The target is a mean nearest-neighbour distance of 2.523 Å for La2PtSi6 (Amm2), with an accepted deviation of 0.001 Å. The required biaxial strain in the (001) plane is found from a series of PBEsol calculations in VASP. The available settings are limited to -2.4, -1.6, -0.8 and 0 %, and no runs are possible at other values.

Starting at 0 %, the first result is 2.530 Å.

The next setting is -0.8 %, since the value so far is too high and stretching a crystal usually moves its atoms apart. The run with -0.8 % returns 2.523 Å. This is within the tolerance around the target of 2.523 Å, and the search is ended after two runs.